To pin down the biaxial strain in the (0001) plane at which HfSi2GeO8 (P3) had a volume per atom of 18.36 Å³, within 0.05 Å³, a series of r2SCAN runs was made in VASP. Only a fixed set of settings was available for the simulations: -1.6, -0.8, 0, +0.8 and +1.6 %.

The first run, at 0 %, gave 18.60 Å³. The value so far was too high. Since stretching a crystal usually gives it more volume, the next run used -1.6 %, which gave 18.10 Å³.

The last two runs, joined by a straight line, pointed to roughly -0.77 %. At -0.8 %, the closest setting on offer, the result was 18.35 Å³. That settled it. The result lay within the tolerance, and three runs had been enough.

Each run mentioned above is listed here in the order in which it was done.

| strain (%) | volume per atom (Å³) |
|---|---|
| 0 | 18.60 |
| -1.6 | 18.10 |
| -0.8 | 18.35 |